Goal: among 8 crystals of space group I-4, find one whose band gap is 1.79 eV within 0.10 eV. Calculations use r2SCAN+D3(BJ) in VASP, one crystal at a time. Geometries were taken from an earlier relaxation with PBE.

The mean atomic mass of each candidate is already known:

| candidate | mean atomic mass (u) |
|---|---|
| ZnGa2Te4 | 102.2 |
| Al4GaAs5 | 55.2 |
| SnSiO4 | 35.1 |
| Al4GaP5 | 33.3 |
| ZnAg2SiSe4 | 78.1 |
| SnO2 | 50.2 |
| SiO2 | 20.0 |
| Al4GaSb5 | 78.6 |

Earlier results for crystals of space group I-4 show that a higher mean atomic mass mostly goes with a smaller band gap. This guides the choice.

The first candidate is Al4GaSb5. Its band gap comes out as 1.33 eV. That falls short. A lower mean atomic mass should help, so we take ZnAg2SiSe4 with 78.1 u. It yields 1.22 eV. This breaks the rule of thumb: ZnAg2SiSe4 lands further from the target. The mean atomic mass is only a rough guide. The search goes on. Since the result is too low, the next candidate has a lower mean atomic mass: Al4GaAs5, at 55.2 u, giving 1.85 eV. This crystal is the one we were looking for.